# Setting the lattice parameter b of Co3IrMo4 (Pmm2) by adjusting the pressure

This page records a search for the pressure at which the lattice parameter b of Co3IrMo4 (Pmm2) comes to 5.2884 Å, with a tolerance of 0.0020 Å. All runs use r2SCAN in VASP. The runs are restricted to 0, 2, 4 and 6 GPa. No other settings can be used.

A first calculation at 0 GPa yields 5.3099 Å.
As pressure usually shortens the lattice parameters, and the result so far is too high, 4 GPa is tried next. It yields 5.2878 Å.
That is within the tolerance, and the search is complete.
Between the runs, the value would be exactly 5.2884 Å at about 3.89 GPa, by interpolation.